Goal: find, among 13 crystals of three elements, a crystal whose maximum zone-centre phonon frequency without LO shift is 518 cm⁻¹ give or take 10 cm⁻¹. Method: MACE-MPA-0, code: MACE 0.3.16, one crystal per run. Before starting, it helps to have the mean nearest-neighbour distance of each candidate at hand. These values come from earlier calculations:

\begin{tabular}{lr}
\hline
candidate & mean nearest-neighbour distance (Å) \\
\hline
TiTaN2 (P-6) & 2.0494 \\
In5As2P3 (I-4m2) & 2.6096 \\
La3LuO6 (Cm) & 2.2999 \\
Ta2CrC3 (Immm) & 2.1534 \\
Al2Cd3Pt3 (Pmm2) & 2.5969 \\
HfMo3N4 (P2/m) & 2.1988 \\
HfTa4C5 (Immm) & 2.2403 \\
PbCO3 (R3m) & 1.5662 \\
FeNi2Te4 (spinel) & 2.4858 \\
Al3Ni2Cu (Cmmm) & 2.4913 \\
InBP2 (R3m) & 2.1345 \\
Be2PbS3 (P-3m1) & 2.4308 \\
Hf2SeN2 (Immm) & 2.2492 \\
\hline
\end{tabular}

For crystals of three elements, earlier results show a maximum zone-centre phonon frequency without LO shift that is mostly lower where the mean nearest-neighbour distance is larger. We let this guide which candidate to try. For FeNi2Te4, the first candidate, the maximum zone-centre phonon frequency without LO shift is 246 cm⁻¹. The result is below the target. We move to a smaller mean nearest-neighbour distance and pick HfMo3N4 (2.1988 Å), which gives 596 cm⁻¹. The linear estimate says a mean nearest-neighbour distance of about 2.2628 Å. We pick Hf2SeN2, whose mean nearest-neighbour distance of 2.2492 Å is the closest available, and obtain 515 cm⁻¹. That meets the target of 518 cm⁻¹ within the tolerance, and the search stops here.